The task is to find, among 10 crystals that contain calcium, a crystal with an effective hole mass of 0.7 mₑ, to within 0.1 mₑ. Each candidate is calculated separately with PBE in VASP. For every candidate, the minimum direct gap is already known from earlier calculations. Here they are.

```
candidate,structure,minimum direct gap (eV)
CaZr2PbO6,I-42m,3.3
SrCaF4,R-3m,6.9
CaSnSe2,R-3m,1.0
NaCaIn3P4,P-43m,0.5
CaPbF4,P4/mmm,4.8
CaZn2TeS2,Imm2,0.9
CaCdSeS,Pmm2,1.8
CaZnTe2,R-3m,1.0
NaCa2LaTi4O12,P-42m,1.9
CaZn5O6,P31m,1.2
```

We can make use of earlier results for crystals that contain calcium. In those, the minimum direct gap and the effective hole mass mostly rise together, so a larger minimum direct gap points to a larger effective hole mass.

We begin with CaZnTe2. Its effective hole mass comes out as 0.4 mₑ. Too low. To bring the value up, we move to a larger minimum direct gap. The next candidate is CaCdSeS with 1.8 eV, and it gives 2.1 mₑ. The last two results define a straight line. It reaches the target at a minimum direct gap of roughly 1.1 eV, so we take CaZn5O6, with 1.2 eV. The result is 0.7 mₑ. This is within the tolerance of the target, so this crystal is the one we were looking for.